Calculations with PBE in Quantum ESPRESSO are performed on one candidate at a time to find which of 11 crystals that contain ruthenium has a formation energy of -0.503 eV/atom, within 0.050 eV/atom.

The mean nearest-neighbour distance of each candidate, known from earlier calculations, is listed in the following table.

```
candidate   structure  mean nearest-neighbour distance (Å)
Pt4Ru          I4/mmm                                2.732
Ru3WO8           Cmmm                                1.947
TaNbRu2        P4/mmm                                2.725
CoRuSi4          R-3m                                2.325
NbRu3O8          Cmmm                                1.968
Ta2NbRu3       P4/mmm                                2.711
TaRu3      Cu3Au type                                2.754
Cr6PdRuN2      P4/mmm                                2.071
NiRuSi2        P4/mmm                                2.480
RuSO             Cmmm                                2.105
NiIrRu2          P3m1                                2.599
```

Earlier results indicate that, within crystals that contain ruthenium, the formation energy mostly rises with the mean nearest-neighbour distance: those with a larger mean nearest-neighbour distance have a higher formation energy. The search was directed on this basis.

A value of -1.294 eV/atom is found for the first candidate, Ru3WO8. To raise the result, a crystal with a larger mean nearest-neighbour distance is selected: NiIrRu2 (2.599 Å). Its calculation yields 0.020 eV/atom. Linear estimation based on the previous two results points to a mean nearest-neighbour distance of about 2.339 Å. Accordingly, CoRuSi4, with 2.325 Å, is calculated next, giving -0.353 eV/atom. The value is too high, and RuSO, having a smaller mean nearest-neighbour distance of 2.105 Å, is therefore examined. It gives -0.513 eV/atom. This crystal is therefore the one that was sought, and the search was concluded after four runs.